Looking among crystals of space group Pmm2 for one with a given Debye temperature

Out of 13 crystals of space group Pmm2, which one has a Debye temperature of 415.9 K within 8.0 K? Candidates are calculated one at a time with PET-OMat-S in UPET to answer this. For each candidate, the mean nearest-neighbour distance is known from previous calculations and is shown below.

```
candidate,mean nearest-neighbour distance (Å)
Nb3AlNiMo3,2.579
ZrHf2MoO8,2.094
Al4SbAs3,2.510
AlGaIn2As2P2,2.479
Ni5PdSn2,2.592
Ga5BSb5As,2.571
Co3Ni2Pt3,2.570
AlBSbAs,2.311
CoCu5AgPt,2.558
Ag12Sn3Sb,2.979
TiWGe2,2.679
AlGaInSb3,2.733
MnCo2Ni4Pt,2.515
```

The choice of candidates is guided by earlier results for crystals of space group Pmm2, in which a larger mean nearest-neighbour distance has mostly gone together with a lower Debye temperature.

The first candidate is Nb3AlNiMo3, and its Debye temperature comes out at 397.4 K. The value falls short, so the next choice is MnCo2Ni4Pt, whose mean nearest-neighbour distance of 2.515 Å is smaller. Its result is 412.1 K. That matches the target of 415.9 K, and the search ends after two runs.